The goal is a Debye temperature of 576.99 K, within 10.00 K. The candidates are 8 crystals that contain sulfur. We compute them one by one using AM05 in VASP. We start from what earlier calculations give us. That is the volume per atom of every candidate, listed below.

| candidate | structure | volume per atom (Å³) |
|---|---|---|
| MgS | rock salt | 17.432 |
| CdS | wurtzite | 25.056 |
| Be4SO3 | P-43m | 8.598 |
| Cd2SeS | P-4m2 | 26.743 |
| SnS | rock salt | 23.712 |
| Mg2SeS | P-4m2 | 24.513 |
| SrMgS2 | P4/mmm | 22.901 |
| ZnS | wurtzite | 19.406 |

Earlier results give us a hint for crystals that contain sulfur. Those with a larger volume per atom mostly have a lower Debye temperature. We let this guide the choice. We start with Be4SO3. The result is 1020.09 K. Too high. We move to MgS, whose volume per atom is larger at 17.432 Å³. That gives 571.32 K. This is close enough. MgS comes out at 571.32 K. In total we needed two runs.